At which biaxial strain in the (0001) plane does the minimum direct gap of Si3Ge2 (R3m) come to 0.809 eV, within 0.030 eV? We answer this with LDA runs in SIESTA. Before these calculations, another method, PBEsol, relaxes the crystal structures. The setup allows runs at 0, +1, +2 and +3 % and at no other settings.

We begin with +3 %, which yields 0.210 eV. The first run sits at an end of the available settings and comes out too low. That leaves settings on one side only. Next is +2 %, which gives 0.433 eV. A straight line through the last two runs reaches the target at about +0.3 %. The nearest available setting is 0 %, and it gives 0.828 eV. The value is close enough to 0.809 eV, so the search closes after three runs.